Consider 11 crystals that contain germanium. Using PET-MAD-S 1.6 in UPET, we calculate the maximum zone-centre phonon frequency without LO shift candidate by candidate until one reaches 401.98 cm⁻¹ within 20.00 cm⁻¹. For each candidate, the mean nearest-neighbour distance has been calculated before, and we gather these values in the table below.

| candidate | structure | mean nearest-neighbour distance (Å) |
|---|---|---|
| MoGe2 | I4/mmm | 2.668 |
| Si2Ge5C3 | Cm | 2.040 |
| Ge7Pb | P3m1 | 2.500 |
| WMoSi3Ge | Cm | 2.590 |
| Au2GePbSe4 | I-4 | 2.531 |
| Hf5Ge2SnC2 | R3m | 2.375 |
| Si6GeSn3 | R3m | 2.453 |
| GePb2C | R3m | 2.427 |
| Si4GeC5 | Imm2 | 1.894 |
| Ru4SiGe3 | R3 | 2.416 |
| W5Si2Ge | Ima2 | 2.519 |

Earlier results for crystals that contain germanium show that mean nearest-neighbour distance and maximum zone-centre phonon frequency without LO shift mostly move in opposite directions, so that a larger mean nearest-neighbour distance tends to go with a smaller value of maximum zone-centre phonon frequency without LO shift. We use this to guide the choice among the candidates.

First we calculate Si2Ge5C3 and obtain a maximum zone-centre phonon frequency without LO shift of 1043.12 cm⁻¹. We are above the target and therefore move to a larger mean nearest-neighbour distance. For WMoSi3Ge, at 2.590 Å, we find 413.90 cm⁻¹. We have therefore found the crystal we were looking for, after two runs in total.